**Screening crystals of space group P4/mmm for a crystal with a given net spin moment per atom**

We search 9 crystals of space group P4/mmm for a net spin moment per atom of 0.4 μB, within 0.1 μB, running LDA in Quantum ESPRESSO for one candidate at a time. These calculations start from structures that had already been relaxed with PBE. For each candidate, the density of states near the Fermi level from earlier calculations is listed here.

\begin{tabular}{lr}
\hline
candidate & DOS within 0.2 eV of the Fermi level (states/eV per atom) \\
\hline
TiNbPb2O6 & 0.25 \\
Ba2NbFeO6 & 0.25 \\
VCdSO2 & 0.47 \\
FeNiPt2 & 0.92 \\
Sr2FeOsO6 & 0.48 \\
Ba2HfCrO6 & 0.39 \\
Mn6Cd2CN & 1.08 \\
MnFeNi2 & 0.95 \\
Mn2CoPd & 0.54 \\
\hline
\end{tabular}

Earlier results for crystals of space group P4/mmm point to a trend. A higher density of states near the Fermi level mostly comes with a larger net spin moment per atom, so we pick candidates accordingly.

For Mn2CoPd, the first crystal calculated, the net spin moment per atom is 2.3 μB. The last value is too high. A lower density of states near the Fermi level points to TiNbPb2O6, at 0.25 states/eV per atom, which gives 0.0 μB. That's too low, so next is a crystal with a higher density of states near the Fermi level: Ba2HfCrO6, at 0.39 states/eV per atom. It gives 0.2 μB. A linear estimate based on the last two results gives a density of states near the Fermi level of about 0.53 states/eV per atom. The closest remaining candidate, Sr2FeOsO6 with 0.48 states/eV per atom, gives 0.5 μB. This is the crystal we were looking for, so the search ends here.